## Searching crystals with the rock-salt structure for a chosen maximum zone-centre phonon frequency without LO shift

In this example, the question is which of 9 crystals with the rock-salt structure has a maximum zone-centre phonon frequency without LO shift of 434 cm⁻¹, within 10 cm⁻¹. We calculate the maximum zone-centre phonon frequency without LO shift for one candidate at a time, using RPBE in SIESTA. Earlier calculations give the mean nearest-neighbour distance of each candidate, listed in the table below.

```json
[
  {"candidate": "TaC", "mean nearest-neighbour distance (Å)": 2.247},
  {"candidate": "NbC", "mean nearest-neighbour distance (Å)": 2.253},
  {"candidate": "YN", "mean nearest-neighbour distance (Å)": 2.470},
  {"candidate": "HfN", "mean nearest-neighbour distance (Å)": 2.288},
  {"candidate": "ZrN", "mean nearest-neighbour distance (Å)": 2.312},
  {"candidate": "TiN", "mean nearest-neighbour distance (Å)": 2.138},
  {"candidate": "HfC", "mean nearest-neighbour distance (Å)": 2.338},
  {"candidate": "LaP", "mean nearest-neighbour distance (Å)": 3.053},
  {"candidate": "NbN", "mean nearest-neighbour distance (Å)": 2.225}
]
```

Among crystals with the rock-salt structure, those with a larger mean nearest-neighbour distance have mostly shown a lower maximum zone-centre phonon frequency without LO shift in earlier results. That rule guides the choice here.

1. To start, we calculate TaC and obtain 530 cm⁻¹.
2. Because the result is too high, we choose YN, whose mean nearest-neighbour distance of 2.470 Å is larger. Its result is 160 cm⁻¹.
3. Next, we draw a straight line through the last two results. It meets the target near a mean nearest-neighbour distance of 2.305 Å, so we take ZrN, the closest remaining candidate at 2.312 Å, and get 465 cm⁻¹.
4. Using a straight line through the two latest results, the estimate is a mean nearest-neighbour distance of about 2.328 Å. Of the candidates left, HfC (2.338 Å) is closest, and its result is 418 cm⁻¹.

After four runs, it is time to take stock. The rule behind the search, together with the results we have, places the wanted mean nearest-neighbour distance between 2.312 Å and 2.338 Å. No candidate that is still untried lies in that range. Of everything computed, HfC came nearest, at 418 cm⁻¹.